The aim is to find the biaxial strain in the (110) plane at which the density of ZnGeP2 (I-42d) reaches 4.389 g/cm³, within 0.006 g/cm³. Calculations with LDA in CP2K answer this. Calculations could be carried out at -1, -0.5, 0, +0.5 and +1 % and at no other settings.

The starting point is 0 %. It gives 4.328 g/cm³.
The result so far is too low. It is known that stretching a crystal usually lowers its density. The next run therefore uses −0.5 %. It gives 4.359 g/cm³.
A straight line through the last two runs reaches the target at about −0.98 %. The nearest available setting is −1 %. It gives 4.391 g/cm³.
The tolerance is met, and the search stops after three runs.